Task: among 16 crystals of space group R3, find one with a density of 7.5 g/cm³, within 0.1 g/cm³. Each candidate is calculated separately with SevenNet-0+D3(BJ) in SevenNet 0.13.0. Each candidate's mean atomic mass is given below. It does not need to be calculated:

| candidate | mean atomic mass (u) |
|---|---|
| AlGaIn2O6 | 42 |
| LaGa2BiO6 | 58 |
| ScAlGaInO6 | 35 |
| ScAlGa2O6 | 31 |
| KLiTaNbO6 | 42 |
| Mg2HfSiO6 | 35 |
| MgZnSi2O6 | 24 |
| Ru4SiGe3 | 81 |
| ScGa2InO6 | 40 |
| Sc2I3Br3 | 89 |
| LaYAlGaO6 | 42 |
| MgCdGeSnO6 | 42 |
| AlIn3O6 | 47 |
| YGa2BiO6 | 53 |
| ZnCdP2O6 | 34 |
| MgHf2ZnO6 | 54 |

To pick the next candidate, we use a trend seen in earlier results for crystals of space group R3: a higher mean atomic mass mostly comes with a higher density.

We start with MgHf2ZnO6. Its density comes out as 7.8 g/cm³.

Too high. A lower mean atomic mass is needed, so YGa2BiO6 (53 u) is next, giving 7.5 g/cm³.

That is within the tolerance, so this crystal is the answer, found after two runs.